### Selecting among crystals of three elements by transverse speed of sound

Which of 15 crystals of three elements has a transverse speed of sound of 1.7 km/s, within 0.2 km/s? The transverse speed of sound is calculated for one candidate at a time with PET-OMat-S in UPET.

Earlier calculations give the volume per atom of every candidate. These values are collected in the following table.

```
candidate,structure,volume per atom (Å³)
Al2InAs3,Cmc2_1,25.3
Al6PN5,Cm,12.0
Co3PtSi4,Pm,12.7
Ta2NbB2,P4/mbm,12.8
Al2Si2O7,Fd-3m,8.5
NbWC,P3m1,13.4
Al3Cu2Ru,P4/mmm,13.4
MgSiO3,R-3,9.1
Ta4VC5,R-3m,10.8
Ta3ZnGa,Cmmm,16.7
Al2Ni3Pt3,Fmmm,13.3
Pd3PtSi4,Cmc2_1,15.1
CoNiCu2,P4mm,11.3
ZnTl2Cl4,P2_1,32.4
Mn2TeS,Cm,26.7
```

Among crystals of three elements, a larger volume per atom has in earlier results mostly gone together with a lower transverse speed of sound. The search draws on this tendency.

1. A first calculation for Al2InAs3 gives a transverse speed of sound of 2.8 km/s.
2. The next candidate, ZnTl2Cl4, has a larger volume per atom of 32.4 Å³, since the last result was too high. It gives 0.9 km/s.
3. The last two results define a straight line. It reaches the target at a volume per atom of roughly 29.4 Å³, so Mn2TeS, at 26.7 Å³, is next. Its value is 1.6 km/s.

The tolerance is satisfied. The search ends with this crystal.